RuC3Br2O3 (C2/m): adjusting pressure to reach a chosen lattice parameter c

We look for the pressure that gives RuC3Br2O3 (C2/m) a lattice parameter c of 8.6198 Å, to within 0.0400 Å, using rVV10 in the unnamed plane-wave code. We can run the calculations only at 0, 2, 4 and 8 GPa.

Starting point 0 GPa. Result: 9.3635 Å. The value so far is too high. Since pressure usually shortens the lattice parameters, the next run moves to 2 GPa, which gives 9.0622 Å. We fit a straight line to the last two runs, which hits the target near 4.9 GPa. The run at 4 GPa, closest to that, gives 8.8805 Å. Drawing a straight line through the last two points puts the target near 6.9 GPa. At 8 GPa, the nearest option, we obtain 8.6374 Å. The result falls within the tolerance, and the search ends.